At what uniaxial strain along y does the shortest interatomic distance of TiB2 (P6/mmm) come to 1.744 Å (within 0.001 Å)? To find out, we ran PBEsol calculations in the unnamed plane-wave code. The available settings are -2.79, -1.04, 0 and +0.44 %, and no others can be run.

We start at 0 % and get 1.742 Å. Running +0.44 % next gives 1.744 Å. The choice of side comes from the fact that stretching a crystal usually moves its atoms apart, and the value before it was too low. The target of 1.744 Å is met within the tolerance, and the search ends here.